At what share of P replaced by Sb does the mean nearest-neighbour distance of InP (zinc blende) reach 2.5912 Å within 0.0100 Å? Runs with PBEsol in VASP settle this. Calculations are available only at 0, 25, 50, 75 and 100 %, so the answer must be chosen from these settings.

A first calculation at 75 % yields 2.6825 Å.

With the value above the target and no slope available from one run, a second run is made at 25 %, giving 2.5972 Å.

The result is within the tolerance, which ends the search after two runs.